Among 10 crystals of space group Pm, which one has a bulk modulus of 152.1 GPa to within 0.6 GPa? I find out by calculating candidates one by one with PET-OMat-S+D3(BJ), in UPET.

From earlier calculations, the candidates have the mean nearest-neighbour distances shown here.

```
candidate       mean nearest-neighbour distance (Å)
Mg4Zn4TeSe7                                  2.5065
AlGaSbAs                                     2.5111
AlGaInSb2As                                  2.5894
W4Te3Se5                                     2.5834
HfPtSe2S2                                    2.4828
Mg3HgSeS3                                    2.4687
ZnCd3Se3S                                    2.5003
AlIn3SbAsP2                                  2.5311
YAlGa2N4                                     1.9479
Bi4SbAs3Te6Se6                               2.8849
```

Among crystals of space group Pm, a larger mean nearest-neighbour distance has mostly gone with a lower bulk modulus in earlier results. I let this guide which candidate to try.

A first calculation, for Mg4Zn4TeSe7, gives a bulk modulus of 52.2 GPa.

Too low. I therefore pick YAlGa2N4, whose mean nearest-neighbour distance is smaller at 1.9479 Å, and obtain 152.2 GPa.

So this is the crystal the search was meant to find.